The biaxial strain in the (100) plane is sought at which the band gap of SiGeSn2O8 (Pmmm) comes to 1.031 eV (tolerance 0.010 eV). Method: PBE in CP2K. The geometries come from an earlier relaxation with r2SCAN. Only the settings -1, 0, +1 and +2 % are available for runs.

At 0 %: 1.206 eV. The value exceeds the target. A second run at +2 %, to find the direction, gives 1.036 eV. The result is close enough to 1.031 eV, so the search is complete after two runs.